Candidates come from a set of 12 crystals that contain cadmium, and MACE-MPA-0 calculations in MACE give the elastic constant C12 of each in turn until one reaches 71.16 GPa, within 3.00 GPa.

Earlier calculations give the mean nearest-neighbour distance of each candidate, as listed below.

| candidate | mean nearest-neighbour distance (Å) |
|---|---|
| Mg2ZnCdSe4 (R-3m) | 2.748 |
| CdSnP2 (R3m) | 2.525 |
| Mg2CdP2 (P-4m2) | 2.629 |
| Mn3CdSe4 (P3m1) | 2.596 |
| MgCdCoO3 (P3m1) | 2.031 |
| CdPbSeS (R3m) | 2.862 |
| Cd4HgSe2S3 (R3m) | 2.609 |
| MgTi4CdO8 (F-43m) | 2.041 |
| Mg3CdSiSnO8 (R3m) | 1.908 |
| CdCo (P6/mmm) | 2.628 |
| Mg10CdPb (P-62m) | 3.154 |
| MgCd2GeO4 (P3m1) | 2.051 |

Earlier results for crystals that contain cadmium show that those with a larger mean nearest-neighbour distance mostly have a lower elastic constant C12. This guides the choice of the next candidate. First, we calculate MgCdCoO3 and obtain 82.31 GPa. The result lies above the target. We move to a larger mean nearest-neighbour distance and take MgCd2GeO4 (2.051 Å), which yields 72.00 GPa. The search therefore ends with this crystal as the one sought.